For CsPbBr3 (cubic perovskite), we look for the pressure that brings the band gap to 1.249 eV, within 0.040 eV. The runs are done with r2SCAN in GPAW. All calculations start from structures that had been relaxed with PBEsol. Runs can only be done at 0, 1.5, 3 and 4.5 GPa. Nothing in between is available.

Starting at 0 GPa, the calculation returns 1.825 eV. With the first run at an extreme setting giving too high a value, there was only one way to go, and 3 GPa was run next, giving 1.258 eV. The target of 1.249 eV is met within the tolerance, and the search finishes after two runs.